This search looks among 9 films that contain gallium for an ionisation energy of 6.0 eV, within 0.1 eV, calculating one candidate at a time with PBEsol in VASP.

Each candidate's band gap, known from earlier calculations, is given in the following table.

<table>
<tr><th>candidate</th><th>crystal structure</th><th>film</th><th>band gap (eV)</th></tr>
<tr><td>ScAl2GaO6(10-10)</td><td>P-3m1</td><td>5.4 Å</td><td>2.2</td></tr>
<tr><td>Ga2In2Te5S(010)</td><td>Cm</td><td>8.3 Å</td><td>1.2</td></tr>
<tr><td>GaSb(11-20)</td><td>wurtzite</td><td>4.3 Å</td><td>1.2</td></tr>
<tr><td>GaInN2(11-20)</td><td>R3m</td><td>10.1 Å</td><td>0.7</td></tr>
<tr><td>Al3GaSb3P(010)</td><td>Cm</td><td>8.5 Å</td><td>0.7</td></tr>
<tr><td>AlGaCu2O4(11-20)</td><td>P-3m1</td><td>5.8 Å</td><td>1.0</td></tr>
<tr><td>Al2GaSb3(100)</td><td>Imm2</td><td>8.7 Å</td><td>0.6</td></tr>
<tr><td>GaBiO3(11-20)</td><td>R3c</td><td>5.5 Å</td><td>2.5</td></tr>
<tr><td>Ga5InN6(10-10)</td><td>P31m</td><td>9.7 Å</td><td>1.5</td></tr>
</table>

The choice is guided by earlier results for films that contain gallium: those with a larger band gap mostly have a higher ionisation energy. GaInN2(11-20) is the first candidate. Its ionisation energy is 5.3 eV. Too low. Next comes Ga5InN6(10-10), whose band gap is larger at 1.5 eV, and it gives 6.0 eV. With the target of 6.0 eV met within the tolerance, this crystal is the one that was looked for.